Goal: find, among 12 crystals that contain sulfur, a crystal whose mean nearest-neighbour distance is within 0.02 Å of 2.95 Å. The mean nearest-neighbour distance of each candidate is calculated separately with PBEsol in GPAW 26.7.0. The following table gives the known mean atomic mass of every candidate.

```
candidate   structure  mean atomic mass (u)
LiCuBi2S6          R3                    68
Ta3Nb3C2S4      P-3m1                    81
K4SnS4          P-43m                    45
TiP2S6           Fdd2                    34
InCuSeS          Pmm2                    72
Ge4TeSe4S3       P3m1                    69
Cs4SnTeS3        Imm2                    97
Ni3Pb2S2         R-3m                    94
Cd3HgSe2S2       P3m1                    95
Ag3PS3            R3c                    64
ScZn2CuS4       I-42m                    46
ZnBeS2         P6_3mc                    35
```

Earlier results show a trend for crystals that contain sulfur. Those whose mean atomic mass is higher mostly have a larger mean nearest-neighbour distance, and this guides the selection. Candidate 1, LiCuBi2S6, yields 2.45 Å. Below target, so the search moves to Cs4SnTeS3, with a higher mean atomic mass (97 u), and obtains 2.94 Å. This value matches the target of 2.95 Å within the tolerance, so the search ends with this crystal.